Which of 15 crystals with the cubic perovskite structure has an elastic constant C44 of 147 GPa, within 6 GPa? The elastic constant C44 is calculated for one candidate at a time with PBEsol in VASP 6.6.1. For each candidate, the volume per atom is already known from earlier calculations. The values follow.

| candidate | volume per atom (Å³) |
|---|---|
| CuWO3 | 11.5 |
| CsSbO3 | 14.2 |
| HfPbO3 | 13.9 |
| BaLiCl3 | 22.0 |
| RbNbO3 | 13.1 |
| BaCrO3 | 11.7 |
| CaWO3 | 12.2 |
| YAlRh3 | 17.6 |
| BaCuF3 | 14.7 |
| NaCdF3 | 16.7 |
| SrGeO3 | 11.0 |
| KFeF3 | 13.6 |
| CsSrF3 | 21.4 |
| BaLiF3 | 12.4 |
| SrSiO3 | 9.8 |

For crystals with the cubic perovskite structure, earlier results link volume per atom and elastic constant C44. A larger volume per atom usually comes with a lower elastic constant C44. The next candidate is chosen on this basis.

First comes BaLiF3, with an elastic constant C44 of 49 GPa. The result is below the target, so a crystal with a smaller volume per atom comes next. This is SrSiO3, with 9.8 Å³. Its result is 223 GPa. By a straight line through the last two results, the target lies near a volume per atom of 10.9 Å³. SrGeO3 comes closest among the rest (11.0 Å³) and gives 149 GPa. This crystal matches the target. The search ends after three runs.